This study identifies, by calculation, the biaxial strain in the (001) plane required for the mean nearest-neighbour distance of Li5PS4Cl2 (Amm2) to equal 2.2414 Å within 0.0003 Å. All runs use PBE as implemented in CP2K. The settings considered here are limited to -1, -0.5, 0, +0.5 and +1 %.

At −1 %, the first run returns 2.2409 Å. The result to date is too low. It is established that stretching a crystal usually moves its atoms apart, so the search continues with −0.5 %, for which a value of 2.2422 Å is obtained. Neither of the neighbouring settings −1 % and −0.5 % reproduces 2.2414 Å within the tolerance, although their results lie on either side of it. The closest value, 2.2409 Å, is that of −1 %. A linear estimate between the two places the target at about −0.81 %.